At what strain along [0001] under uniaxial stress does Al8Sb3As3P2 (P3m1) reach a band gap of 0.670 eV, to within 0.009 eV? Calculations with r2SCAN in GPAW 26.7.0 answer this. The set of possible runs is fixed: -2.4, -1.2, 0, +1.2 and +2.4 %.

The search begins with a run at 0 %, giving 0.588 eV. That is too low, and a single run does not show which way to go, so a second run is made at +1.2 %. It gives 0.630 eV. From a straight line through the last two runs, the target should lie near +2.3 %. A run at +2.4 %, the nearest setting on offer, gives 0.665 eV. That is close enough to the target of 0.670 eV, and the search stops after three runs.